## Screening crystals that contain strontium for a given minimum direct gap

Which of 11 crystals that contain strontium has a minimum direct gap of 1.064 eV, within 0.100 eV? We calculate the minimum direct gap one candidate at a time with PBEsol+D3 in GPAW 26.7.0. Before these calculations, all structures were relaxed with a different method, r2SCAN.

The known mean atomic mass of all candidates is listed in the following table.

| candidate | mean atomic mass (u) |
|---|---|
| Sr4Sb2O (I4/mmm) | 87 |
| Ba2SrCaLi4Bi4 (C2/m) | 106 |
| Sr4Bi2O (I4/mmm) | 112 |
| NaSrCO3F (P-6m2) | 27 |
| RbSrCO3F (P-6m2) | 36 |
| Sr2MgSi2O7 (P-42_1m) | 31 |
| KSrCO3F (P-6m2) | 29 |
| Sr2MgGe2O7 (P-42_1m) | 38 |
| Sr2MgPb2O7 (P-42_1m) | 60 |
| Sr2MgSn2O7 (P-42_1m) | 46 |
| SrGa2Se4 (Cccm) | 78 |

Candidates are chosen using a trend seen in earlier results for crystals that contain strontium. Those with a higher mean atomic mass mostly show a smaller minimum direct gap. The first candidate is Sr2MgGe2O7, and its minimum direct gap comes out as 3.803 eV. This is too high, so the next candidate has a higher mean atomic mass: Sr4Sb2O, with 87 u. It gives 1.091 eV. With this, the crystal that was looked for is found.